We look for a crystal with a density of 6.06 g/cm³, allowing 0.40 g/cm³, among 12 crystals of two elements. One candidate at a time is calculated with PBEsol in VASP. The following table gives the known mean atomic mass of every candidate.

| candidate | mean atomic mass (u) |
|---|---|
| Pt2Ge (P-62m) | 154.26 |
| NbCu (rock salt) | 78.23 |
| MoSi2 (C2/m) | 50.71 |
| FeB2 (P6/mmm) | 25.82 |
| TiSe (zinc blende) | 63.42 |
| CaF3 (I4/mmm) | 24.27 |
| KI (CsCl type) | 83.00 |
| SiGe2 (fluorite) | 57.78 |
| AlAu (CsCl type) | 111.98 |
| Ni11Si4 (I4/mmm) | 50.53 |
| Ge7Sn (P-43m) | 78.39 |
| ZrOs (CsCl type) | 140.73 |

Earlier data on crystals of two elements show a tendency that helps here. Those with a higher mean atomic mass mostly also have a higher density, and the next candidate is chosen accordingly. We begin with Ni11Si4. Its density comes out as 7.76 g/cm³. The value is too high. A lower mean atomic mass should help, so FeB2 (25.82 u) is next. Its result is 6.08 g/cm³. The search ends with FeB2, whose value of 6.08 g/cm³ meets the target of 6.06 g/cm³. It took two runs.